### Search over strain along [001] under uniaxial stress for a target minimum direct gap of Na2SrGeS4 (I-42m)

I searched for the strain along [001] under uniaxial stress that gave Na2SrGeS4 (I-42m) a minimum direct gap of 3.653 eV within 0.006 eV, calculating each setting with HSE06@PBE in GPAW. The crystal structures had been relaxed with r2SCAN before these calculations. Only the settings -3, -1.5, 0, +1.5 and +3 % were available for runs, so I could not check anything in between.

The starting point was −1.5 %, and the run there gave 3.667 eV. The value was above the target, but a single run gave no direction, so I tried 0 % as well. That gave 3.637 eV. Neither −1.5 % nor 0 % gave a result within the tolerance, although these two neighbouring settings straddled 3.653 eV. Interpolating linearly between them gave about −0.8 %. Of the two, −1.5 % came closest with 3.667 eV.